Search of crystals of space group Cm for a wanted maximum zone-centre phonon frequency without LO shift

The question is which of 12 crystals of space group Cm has a maximum zone-centre phonon frequency without LO shift of 680.0 cm⁻¹, within 40.0 cm⁻¹. The maximum zone-centre phonon frequency without LO shift is calculated with PET-OMat-S in UPET, one candidate at a time.

The table below lists the volume per atom of each candidate, as known from earlier calculations.

```
candidate    volume per atom (Å³)
SiC11                         6.5
Y3Sc2Ga3N8                   13.0
AlIn3N4                      14.6
Al2Ga3SbN6                   12.3
TaSi2C3                      12.6
Al2GaSbP2                    23.6
AlIn6As5N2                   24.2
Si3Sn2Pb3                    31.8
Co4NiCu5                     11.3
TaNbW2Si5                    15.0
Al3In3P2N4                   15.9
Mg2Cd2TeSe3                  30.0
```

Going by earlier results for crystals of space group Cm, those with a larger volume per atom mostly have a lower maximum zone-centre phonon frequency without LO shift. This guides which one to try. I began with TaSi2C3 and got a maximum zone-centre phonon frequency without LO shift of 1433.4 cm⁻¹. Too high. Moving to a larger volume per atom, the next candidate is Mg2Cd2TeSe3 at 30.0 Å³, giving 277.9 cm⁻¹. The last two results, joined by a straight line, reach the target at a volume per atom of about 23.9 Å³. So next is Al2GaSbP2, with 23.6 Å³, giving 424.8 cm⁻¹. The value falls short, so the choice falls on Al3In3P2N4, which has a smaller volume per atom of 15.9 Å³. It gives 706.1 cm⁻¹. This crystal matches 680.0 cm⁻¹ within tolerance, which ends the search.